# Setting the minimum direct gap of SnO2 (rutile) by strain along [110] under uniaxial stress

Target: a minimum direct gap of 0.84 eV, within 0.01 eV, for SnO2 (rutile). Setting varied: strain along [110] under uniaxial stress. Method: PBEsol in the unnamed code. No setting other than -0.8, 0, +0.8 and +1.6 % can be run.

At +0.8 %, the first run yields 0.88 eV. This is too high, and a single run does not show which way to go. A second run at −0.8 % gives 0.96 eV.

A straight line through the last two runs reaches the target at about +1.60 %. The nearest available setting, +1.6 %, gives 0.84 eV. The result lies close enough to 0.84 eV, within the tolerance, and the search is complete.

Each run mentioned above appears in the table below, earliest first.

| strain (%) | minimum direct gap (eV) |
|---|---|
| 0.8 | 0.88 |
| −0.8 | 0.96 |
| 1.6 | 0.84 |